### Progress on finding the biaxial strain in the (0001) plane that gives Al2CS (R3m) the wanted mean nearest-neighbour distance

Our aim was to locate the biaxial strain in the (0001) plane at which Al2CS (R3m) has a mean nearest-neighbour distance of 2.0190 Å, allowing a deviation of 0.0010 Å, and we did this through a series of PBE calculations in VASP. Only the settings -3, -2, -1 and 0 % were available for runs, and no values between them have been computed.

A first run at 0 % yielded 2.0441 Å. Since stretching a crystal usually moves its atoms apart, and the value found so far was too high, the search shifted to -2 %, where the result was 2.0278 Å. The last two runs, joined by a straight line, point to about -3.1 %. At -3 %, the nearest setting we could use, the calculation gave 2.0194 Å. The result matches the target of 2.0190 Å within the tolerance, and with three runs made the search was finished.